Target volume per atom among crystals of the ReO3 type that contain fluorine

The search covers 8 crystals of the ReO3 type that contain fluorine and looks for a volume per atom of 20.922 Å³ within 0.200 Å³. Each candidate is calculated in turn with PBE in VASP 6.6.1.

The following table gives the mean atomic mass of every candidate, known in advance.

```json
[
  {"candidate": "LuF3", "mean atomic mass (u)": 57.99},
  {"candidate": "YF3", "mean atomic mass (u)": 36.48},
  {"candidate": "ScF3", "mean atomic mass (u)": 25.49},
  {"candidate": "LaF3", "mean atomic mass (u)": 48.98},
  {"candidate": "TiF3", "mean atomic mass (u)": 26.22},
  {"candidate": "SbF3", "mean atomic mass (u)": 44.69},
  {"candidate": "InF3", "mean atomic mass (u)": 42.95},
  {"candidate": "AlF3", "mean atomic mass (u)": 20.99}
]
```

In earlier results on crystals of the ReO3 type that contain fluorine, mean atomic masses and volumes per atom mostly rise together, a higher mean atomic mass going with a larger volume per atom. The search relies on this. Starting with LaF3, the result is 25.696 Å³. This is too high, so the next candidate has a lower mean atomic mass: YF3, with 36.48 u. It gives 20.947 Å³. YF3 meets the target with 20.947 Å³.